# Which of the crystals that contain lead has the required Debye temperature

We searched 12 crystals that contain lead for a Debye temperature of 344.00 K (tolerance 8.00 K), calculating one candidate after another with PET-OMAD-S in UPET 0.3.1.

For each candidate, the volume per atom from earlier calculations is as follows:

| candidate | structure | volume per atom (Å³) |
|---|---|---|
| Cu2HgPbSeS3 | Cm | 22.372 |
| Si5Ge6Pb | C2 | 22.584 |
| Mg2Pb | antifluorite | 26.509 |
| Pb3Te2S | P-3m1 | 30.704 |
| PbSb2O6 | P-31m | 14.743 |
| MgPb2Se3 | P-3m1 | 25.651 |
| NbPbO3 | cubic perovskite | 13.233 |
| Ca3PbTe4 | Pm-3m | 31.852 |
| SrPb3S4 | Pm-3m | 25.959 |
| YPb3 | Cu3Au type | 27.796 |
| Ge4PbTe2Se3 | R3m | 24.738 |
| Si3Ge2PbC2 | Cmm2 | 16.873 |

Going by earlier results for crystals that contain lead, candidates with a larger volume per atom should mostly have a lower Debye temperature, so the choice is made on that basis. For YPb3, the first candidate, the Debye temperature is 101.18 K. Below the target, hence a smaller volume per atom: NbPbO3, with 13.233 Å³, gives 362.14 K. A straight line through the last two results puts the target at a volume per atom of about 14.245 Å³. Of those left, PbSb2O6 comes nearest (14.743 Å³), and it gives 338.64 K. So this is the one, and the search is complete after three runs.